# Pressure needed for a chosen mean nearest-neighbour distance in LiTaO3 (R-3c)

I look for the pressure that gives LiTaO3 (R-3c) a mean nearest-neighbour distance of 1.94 Å, within 0.01 Å. Method: PBEsol, run in Quantum ESPRESSO 7.5. Runs are possible at 0, 4, 8, 12 and 16 GPa only.

First run, at 8 GPa: 1.91 Å. So far the result is too low. I know that pressure usually brings the atoms closer together. That points to 0 GPa, and there I got 1.97 Å. A linear estimate gives about 4.0 GPa. I take 4 GPa, the nearest setting, and get 1.94 Å. This is close enough to 1.94 Å. The search ends after three runs.